Adjusting the maximum zone-centre phonon frequency without LO shift of ReMoS4 (single layer) by biaxial strain in its plane

For ReMoS4 (single layer), the task is to locate the biaxial strain in its plane that gives a maximum zone-centre phonon frequency without LO shift of 405.26 cm⁻¹, with a tolerance of 0.40 cm⁻¹. The runs are done with PBE in the unnamed code. It is worth keeping in mind that the runs are limited to a fixed set of settings, namely -1.6, -0.8, 0, +0.8 and +1.6 %.

We start at +1.6 % and obtain 411.76 cm⁻¹. Since the first run, made at the end of the range, gave a value that was too high, every setting that could lower it lies on the same side. We take +0.8 % next and find 409.32 cm⁻¹. Drawing a straight line through the last two results, we expect the target near −0.53 %. We run the closest available setting, −0.8 %, and obtain 405.51 cm⁻¹. The result therefore meets the target of 405.26 cm⁻¹ within the tolerance, and we end the search.